We want to know the share of Ge replaced by As for which the distance to the site's neighbours of Si3Ge4Sn (Pmm2) comes to 2.590 Å within 0.004 Å. Calculations with PBE, carried out in VASP, will tell us. Only 0, 6.25, 12.5 and 25 % are available as settings for the runs, and any answer must be chosen from among them.

The first calculation, at 6.25 %, yields 2.579 Å.

This is too low, and from a single run we cannot tell which way to go, so we make a second run at 25 %. It gives 2.603 Å.

A linear estimate from the last two runs puts the target at roughly 14.8 %. The nearest setting available is 12.5 %, which gives 2.588 Å.

The result is within the accepted tolerance, so we can stop.

Here are all the runs from this section, listed in the order they were carried out.

```
share replaced (%),mean distance to neighbours (Å)
6.25,2.579
25,2.603
12.5,2.588
```